### How the strain along [11-20] under uniaxial stress must be set to reach the wanted volume per atom in GaAsO4 (P3_121)

Which strain along [11-20] under uniaxial stress gives GaAsO4 (P3_121) a volume per atom of 13.74 Å³, within 0.01 Å³? Runs with PBEsol in VASP 6.6.1 settle this. The runs are restricted to -2.4, -1.6, -0.8 and 0 %, and no other settings are available.

Run 1 at 0 %: 13.85 Å³.

The current result is too high. Given that stretching a crystal usually gives it more volume, -1.6 % is the sensible next choice, and it yields 13.74 Å³.

That is close enough to the target, so we stop here.